## Which strain along [001] under uniaxial stress gives Sc3GaInN5 (I4mm) the volume per atom we want?

For Sc3GaInN5 (I4mm), the aim is a volume per atom of 11.275 Å³, within 0.005 Å³. The question is what strain along [001] under uniaxial stress gets there, and PBEsol calculations in VASP 6.6.1 answer it. Not every setting is open to calculation. Runs can be carried out at -1, -0.5, 0, +0.5 and +1 % only.

The first run, at 0 %, gives 11.224 Å³. The result so far is too low, and physics points the way: stretching a crystal usually gives it more volume. Moving accordingly to +0.5 % gives 11.250 Å³. By a linear estimate from the last two runs, the target lies near +0.98 %. The run at +1 %, the nearest setting available, gives 11.277 Å³. That meets the target within the tolerance, so no further runs are needed.